**A search over crystals of space group I-4m2 for a chosen c-axis Drude plasma energy**

Here the question is which crystal among 14 crystals of space group I-4m2 reaches a c-axis Drude plasma energy of 2.8 eV, within 0.1 eV. We calculate the c-axis Drude plasma energy candidate by candidate with PBE in VASP.

From earlier calculations we know the volume per atom of each candidate, and these values are collected in the table that follows.

```
candidate  volume per atom (Å³)
TiMoN                    12.063
TiSiN                    11.420
TiPtRuSi2                15.347
HfPtRuSi2                15.629
NbNiRuSi2                14.036
ZrNiRuSi2                14.698
FeCoPd2                  13.566
HfNiRuSi2                14.522
FeCoPt2                  13.746
ZrPtRuSi2                15.792
ZrPdRuSi2                15.715
TiAlN                    12.012
ZrNiPtSi2                15.072
ZrCoRuSi2                14.678
```

We can guide the search with a trend seen in earlier results for crystals of space group I-4m2: where the volume per atom is larger, the c-axis Drude plasma energy is mostly higher as well.

As a first candidate we take FeCoPt2, which gives 5.2 eV.

Because the value is above the target, we look for a smaller volume per atom and take TiAlN (12.012 Å³). Its result is 2.4 eV.

A straight line through the last two results puts the target at a volume per atom of about 12.260 Å³. Of the candidates left, TiMoN is closest, at 12.063 Å³. It gives 2.8 eV.

This is the crystal we wanted, found after three runs.